# Identifying a crystal with the required surface energy from among films with (001) faces

We require a crystal, from 11 films with (001) faces, whose surface energy is 1.7 J/m² (tolerance 0.1 J/m²). Each candidate is calculated in turn with LAMMPS at the rigid-ion Morse level. The mean nearest-neighbour distance of each candidate is known from earlier calculations and is listed below.

| candidate | crystal structure | film | mean nearest-neighbour distance (Å) |
|---|---|---|---|
| Al4SiO8(001) | C2/m | 7.4 Å | 1.739 |
| MgSn2O5(001) | Cmcm | 15.3 Å | 1.972 |
| MgZr2O5(001) | Cmcm | 15.6 Å | 2.022 |
| Al2O3(001) | C2/m | 16.3 Å | 1.723 |
| ZrGeO4(001) | I4_1/a | 10.7 Å | 1.822 |
| SrSnO3(001) | Pnma | 8.7 Å | 2.098 |
| SnO2(001) | Pa-3 | 10.2 Å | 2.015 |
| ZrTiO4(001) | C2/m | 7.2 Å | 1.925 |
| MnO(001) | rock salt | 11.1 Å | 2.219 |
| BaO(001) | rock salt | 11.2 Å | 2.751 |
| MgSiO3(001) | Pnma | 9.7 Å | 1.796 |

In films with (001) faces, earlier calculations show the surface energy tending to be lower when the mean nearest-neighbour distance is larger. Candidates are chosen with this in mind.

First candidate: Al4SiO8(001), giving a surface energy of 2.4 J/m². Since the value is too high, the search moves to a larger mean nearest-neighbour distance and takes MgZr2O5(001) (2.022 Å), which yields 2.5 J/m². The result for MgZr2O5(001) does not follow the trend with mean nearest-neighbour distance, so the mean nearest-neighbour distance is clearly not all that counts. Being too high, this points towards a larger mean nearest-neighbour distance. The candidate MnO(001), with a mean nearest-neighbour distance of 2.219 Å, gives 1.0 J/m². The straight line through the two latest results meets the target at a mean nearest-neighbour distance of about 2.127 Å. Among the remaining crystals SrSnO3(001), with 2.098 Å, is closest, and its result is 1.7 J/m². This crystal fits the target, and the search stops here.